The aim was a lattice parameter b of 5.98 Å for TaNb3N4 (Fmm2), with a tolerance of 0.01 Å, reached by varying the share of N replaced by B. All runs were done in Quantum ESPRESSO at the PBEsol level. Runs were available for 0, 8.33, 12.5 and 25 %, and only for these.

A first run was made at 8.33 %. It gave 5.90 Å.

The first value fell short of the target, and a second run at 25 % was needed to find the direction. It gave 5.98 Å. The result lay within the tolerance of the target, so no further runs were made.